## Locating a wanted density among crystals of two elements

I ask which of 9 crystals of two elements has a density of 3.83 g/cm³, within 0.20 g/cm³, and calculate the density for one candidate at a time with SevenNet-0 in SevenNet 0.13.0.

I list the candidates with their mean atomic mass, which is known in advance.

\begin{tabular}{lrr}
\hline
candidate & structure & mean atomic mass (u) \\
\hline
LaPt & Cmcm & 167 \\
V3Sb & Pm-3n & 69 \\
MnCo3 & Cu3Au type & 58 \\
Na2Au & I4/mcm & 81 \\
MgMn & CsCl type & 40 \\
NiSe & R3m & 69 \\
FePd & NiAs type & 81 \\
Al2O3 & R-3 & 20 \\
MoAs & I4\_1md & 85 \\
\hline
\end{tabular}

Earlier results for crystals of two elements show that those with a higher mean atomic mass mostly have a higher density, and I use this to guide the choice.

I start with NiSe and obtain 7.13 g/cm³.

Since the result lies above the target, I choose a candidate with a lower mean atomic mass. It is Al2O3 (20 u), and the result is 3.69 g/cm³.

So this is the crystal the search was meant to find.